**Films that contain fluorine: selection by electron affinity**

Among 12 films that contain fluorine, a crystal with an electron affinity of 4.55 eV ± 0.10 eV is sought. Candidates are calculated one by one with PBE in Quantum ESPRESSO.

Earlier calculations give the following values of the mean nearest-neighbour distance for the candidates.

```
candidate,crystal structure,film,mean nearest-neighbour distance (Å)
BiF3(001),Pnma,7.6 Å,2.2706
LaTaN2F2(110),Cmc2_1,3.7 Å,2.0400
KYF4(11-20),R-3m,8.1 Å,2.2626
SrAgSeF(100),P4/nmm,10.5 Å,2.5575
HfAlN2F(11-20),P-6m2,6.6 Å,1.8391
Li2HfF6(11-20),P-31m,10.1 Å,1.9301
AlFeF5(100),Immm,9.0 Å,1.8280
Ca2ClF3(11-20),R3m,5.9 Å,2.2929
Cs4RbF5(010),C2/m,6.4 Å,2.8759
CsRbGeF6(110),F-43m,12.7 Å,2.1044
MgNiF4(100),Cmmm,9.9 Å,1.9793
Al4N3F3(100),C2,12.3 Å,1.8661
```

The selection uses a trend seen in earlier results for films that contain fluorine: a larger mean nearest-neighbour distance mostly comes with a smaller electron affinity.

The search begins with Al4N3F3(100), for which the calculated electron affinity is 3.20 eV.

The value is below the target. The next candidate, AlFeF5(100), has a smaller mean nearest-neighbour distance (1.8280 Å) and gives 4.51 eV.

This meets the target within the tolerance, and the search among the crystals ends here.